The target is a band gap of 2.486 eV, with a tolerance of 0.090 eV. There are 8 crystals of space group Cm to choose from. Each band gap comes from a TASK calculation in GPAW 26.7.0. The structures used here come from an earlier relaxation with PBE.

Each candidate has a known mean atomic mass. These values are listed here.

```
candidate   mean atomic mass (u)
Mg3HgS4                       50
Cd5Pb3Te8                    138
Ga3SbAs2                      80
Ge3Sn2Te5                    109
Ge2Sn2Te3S                   100
GaInSbAs                      95
GaInAsP                       73
Al2Ga2AsP3                    45
```

Among crystals of space group Cm, a higher mean atomic mass usually goes with a smaller band gap. The search uses this to pick the next candidate. Candidate one is Ge2Sn2Te3S. Its calculated band gap is 0.941 eV. The value falls short of the target. The search moves to a lower mean atomic mass. Mg3HgS4 has 50 u and gives 2.880 eV. The result is above the target. The next candidate should have a higher mean atomic mass. That is GaInAsP, at 73 u, which gives 1.193 eV. The search ends here without a match. Based on the results so far and the rule that guided the search, the wanted crystal should have a mean atomic mass between 50 u and 73 u. None of the untried candidates falls in that range. The closest result was that of Mg3HgS4, at 2.880 eV.